Finding the right biaxial strain in the (010) plane for a target minimum direct gap of GeSnN2 (Ima2)

The question here: at what biaxial strain in the (010) plane does the minimum direct gap of GeSnN2 (Ima2) reach 2.791 eV, within 0.020 eV? We answer it with PBE0@PBE calculations in GPAW 26.7.0. The geometries come from an earlier relaxation with PBE. Keep in mind that the runs are limited to -3, -1.5, 0, +1.5 and +3 %.

At -3 %, the first result is 2.526 eV. We started at the edge of the range and landed too low. From here the search can only go one way, so we try 0 %. This gives 2.793 eV.

This lands close enough to 2.791 eV, and we stop. An interpolation between the runs puts the exact 2.791 eV at about -0.02 %.